## Among crystals of two elements: a crystal with a target density

Which of 8 crystals of two elements has a density of 3.981 g/cm³, within 0.300 g/cm³? This is found by calculations with PBE in VASP, one candidate at a time. Known values of mean atomic mass are given for all candidates in the following table.

```
candidate   structure  mean atomic mass (u)
HfC          wurtzite                    95
TiTa3          I4/mmm                   148
ZrO3           P2_1/m                    35
Al4As           Im-3m                    37
Al7Cu           P-43m                    32
BiAs             P3m1                   142
RuS2           P6/mmm                    55
La3N       Cu3Au type                   108
```

For crystals of two elements, earlier results indicate that mean atomic mass and density mostly rise together. The candidates are chosen with this in mind. The search begins with La3N. It gives 7.606 g/cm³. This is too high. So a crystal with a lower mean atomic mass is taken next: RuS2, with 55 u. It gives 6.297 g/cm³. The value is too high. The next candidate, Al7Cu, has a lower mean atomic mass (32 u). For it, 2.040 g/cm³ is obtained. A linear estimate points to a mean atomic mass of about 42 u. Among the remaining crystals, Al4As is closest (37 u). For it, 2.813 g/cm³ is found. Among the untried candidates, none has a mean atomic mass between 37 u and 55 u. This interval is where the wanted crystal is expected, given the results so far and the search rule. The search is therefore ended without a hit. The closest value was 2.813 g/cm³, for Al4As.